We searched 10 crystals of two elements for a crystal whose product of resistivity and mean free path equals 20.138 ×10⁻¹⁶ Ω m² to within 0.500 ×10⁻¹⁶ Ω m², calculating one candidate at a time with PBE in VASP.

Earlier calculations had given the volume per atom of every candidate. These values are collected in the following table.

\begin{tabular}{lrr}
\hline
candidate & structure & volume per atom (Å³) \\
\hline
NiPd & P-3m1 & 13.4 \\
TiMo3 & Cmmm & 15.9 \\
LiIr & WC type & 13.5 \\
Al3Ru & P-3m1 & 15.4 \\
Zr3Ti & Imm2 & 21.9 \\
ScSe & rock salt & 20.6 \\
InSb & CsCl type & 27.6 \\
Al2Cu & Immm & 14.7 \\
CaGe & Cmcm & 25.1 \\
InW3 & Fm-3m & 17.2 \\
\hline
\end{tabular}

For crystals of two elements, previous results indicated that a larger volume per atom was mostly accompanied by a larger product of resistivity and mean free path. This trend was used to choose the next candidate.

A first calculation for InW3 yielded a product of resistivity and mean free path of 10.751 ×10⁻¹⁶ Ω m². The next candidate, CaGe, was chosen for its larger volume per atom of 25.1 Å³, because the previous value was too low. It gave 26.688 ×10⁻¹⁶ Ω m². Fitting a straight line to the last two points gave a volume per atom of roughly 21.9 Å³ for the target. The candidate nearest to this, Zr3Ti (21.9 Å³), gave 13.370 ×10⁻¹⁶ Ω m². The search ended without a match. From the results obtained and the rule that guided the search, the volume per atom of the wanted crystal was expected to lie between 21.9 Å³ and 25.1 Å³, but none of the untried candidates fell in that range. The closest result was that of CaGe, at 26.688 ×10⁻¹⁶ Ω m².